In this exercise, the transverse speed of sound of 11 crystals that contain indium is calculated one candidate at a time, using r2SCAN in the unnamed plane-wave code, until one comes within 0.07 km/s of 4.76 km/s. The table below lists the mean atomic mass of each candidate, which is already known.

| candidate | mean atomic mass (u) |
|---|---|
| ScInN2 (P-3m1) | 47 |
| In2HgTe4 (I-42m) | 134 |
| In2CuSbSe2 (I-4m2) | 95 |
| LiInTe2 (I-42d) | 94 |
| GaIn2As2P (P3m1) | 80 |
| GaInAsP (I2_12_12_1) | 73 |
| Ga2InCuO4 (P-6m2) | 48 |
| Sc2InN3 (Immm) | 41 |
| GaInCdTe4 (I-4) | 115 |
| GaIn2N3 (P3m1) | 57 |
| GaIn3As2P2 (Pm) | 78 |

Previous work on crystals that contain indium shows that a higher mean atomic mass mostly comes with a lower transverse speed of sound, which gives us a sensible order in which to try the candidates.

The first candidate is GaIn3As2P2, whose transverse speed of sound comes out at 2.60 km/s.

Since the value is too low, we try Sc2InN3, whose mean atomic mass is lower at 41 u. The result is 4.79 km/s.

The target of 4.76 km/s is met within the tolerance, so this is the crystal we wanted.